# Screening of crystals of space group P-3m1 with respect to minimum direct gap

Among 9 crystals of space group P-3m1, the one with a minimum direct gap of 2.2 eV, within 0.1 eV, was sought. The minimum direct gap was calculated for one candidate at a time at the revTPSS level with VASP. Below, the mean nearest-neighbour distance known from earlier calculations is tabulated for each of the candidates.

```json
[
  {"candidate": "SrZn2As2", "mean nearest-neighbour distance (Å)": 2.65},
  {"candidate": "CaZn2P2", "mean nearest-neighbour distance (Å)": 2.52},
  {"candidate": "Mg2ZnO3", "mean nearest-neighbour distance (Å)": 2.11},
  {"candidate": "LaLuAl2O6", "mean nearest-neighbour distance (Å)": 1.94},
  {"candidate": "Pb3Te2S", "mean nearest-neighbour distance (Å)": 3.12},
  {"candidate": "Sc2AlN3", "mean nearest-neighbour distance (Å)": 2.17},
  {"candidate": "Mg3Sb2", "mean nearest-neighbour distance (Å)": 2.89},
  {"candidate": "SrZn2P2", "mean nearest-neighbour distance (Å)": 2.57},
  {"candidate": "LaYAl2O6", "mean nearest-neighbour distance (Å)": 1.95}
]
```

The choice of the next candidate was based on earlier results for crystals of space group P-3m1, according to which a larger mean nearest-neighbour distance is mostly accompanied by a smaller minimum direct gap. Initially, CaZn2P2 was calculated, and its minimum direct gap was found to be 1.2 eV. A crystal with a smaller mean nearest-neighbour distance was required, since the result was too low. For Mg2ZnO3, with 2.11 Å, the calculation yielded 3.2 eV. A straight line through the last two results put the target at a mean nearest-neighbour distance of about 2.31 Å. Of the candidates left, Sc2AlN3 came nearest, at 2.17 Å, and gave 1.9 eV. The search did not yield the wanted crystal. According to the rule followed and the results collected, its mean nearest-neighbour distance should lie between 2.11 Å and 2.17 Å. No candidate that remains untried has a mean nearest-neighbour distance in this interval. The closest result was obtained for Sc2AlN3, for which 1.9 eV was computed.